At which share of Sr replaced by Ba does the mean nearest-neighbour distance of Sr (fcc) reach 4.392 Å, within 0.010 Å? This is answered by calculations with r2SCAN in VASP 6.6.1. Only the settings 0, 37.5, 50, 87.5 and 100 % can be computed.

Starting at 87.5 %, the calculation gives 4.525 Å. The result exceeds the target, but from one run alone the direction of change is unknown. A second run at 37.5 % gives 4.391 Å. The result lies within the tolerance of the target value, and the search stops after two runs.